Which of these 12 crystals that contain iodine has a shear modulus of 15.6 GPa? We accept anything within 0.3 GPa and check candidates one by one with PBE+D3(BJ) calculations in CP2K.

The table below lists the mean nearest-neighbour distance for each candidate, taken from earlier calculations.

| candidate | structure | mean nearest-neighbour distance (Å) |
|---|---|---|
| Au2ICl | Amm2 | 2.57 |
| Li3SI | R3 | 2.49 |
| KLi3I4 | Pm-3m | 3.15 |
| RbPb2I5 | I4/mcm | 3.29 |
| CsPbI3 | cubic perovskite | 3.43 |
| Cs3I2Br | C2/m | 3.85 |
| SnPbI4 | P2/m | 3.22 |
| RbSnIBr2 | P4/mmm | 3.17 |
| CsRbI2 | P4/mmm | 3.90 |
| MgAlSe2I | P2/m | 2.62 |
| RbGeIBr2 | P4/mmm | 3.01 |
| Au2IBr | Amm2 | 2.63 |

Earlier results give a useful rule for crystals that contain iodine: where the mean nearest-neighbour distance is larger, the shear modulus is mostly lower. We let this guide the choice.

Starting with RbGeIBr2, the shear modulus is 13.3 GPa.

This is below the target. The next crystal is MgAlSe2I, whose mean nearest-neighbour distance of 2.62 Å is smaller. It gives 15.5 GPa.

This is the crystal we were looking for, so the search ends here.